The minimum direct gap of CdTe (zinc blende) depends on the pressure. We look for the pressure at which it equals 0.96 eV, within 0.02 eV. All runs use PBEsol in Quantum ESPRESSO 7.5. The allowed settings are 0, 1.5, 3 and 6 GPa, and no others.

A first calculation at 0 GPa yields 0.64 eV. A first result below the target at the outermost setting leaves only one direction open. The search therefore turns to 1.5 GPa and finds 0.74 eV. A straight line through the last two runs reaches the target at about 4.8 GPa. The nearest available setting is 6 GPa. It gives 0.97 eV. This lies within the tolerance, so we are done.